The question was which biaxial strain in the (001) plane gave Si3GeSn2N8 (C2) a minimum direct gap of 1.93 eV, within 0.01 eV. It was answered with calculations using PBE in VASP 6.6.1. Runs were possible only at the following settings: -1.6, -0.8, 0, +0.8 and +1.6 %.

The first run, at -0.8 %, gave 1.89 eV. The result was too low. With only one point, the direction was unknown, so -1.6 % was tried next, and it gave 1.93 eV. This was within the tolerance of the target, and the search ended after two runs.